### Finding the share of Se replaced by Cl that gives HfTaSe4 (sheet) the wanted film height

What we want is the share of Se replaced by Cl at which HfTaSe4 (sheet) has a film height of 3.35 Å, give or take 0.01 Å. To find it, we run PET-MAD-S 1.6 calculations in UPET. The runs available to us cover 0, 4.17, 6.25 and 12.5 %, and nothing in between.

First we try 6.25 %, which gives 3.37 Å. Too high, then. With a single point there's no telling which direction helps, so we try 0 % and get 3.19 Å. The results at 0 % and 6.25 % straddle the target. Going to 4.17 %, between them, we get 3.35 Å. That is within the tolerance, so we stop.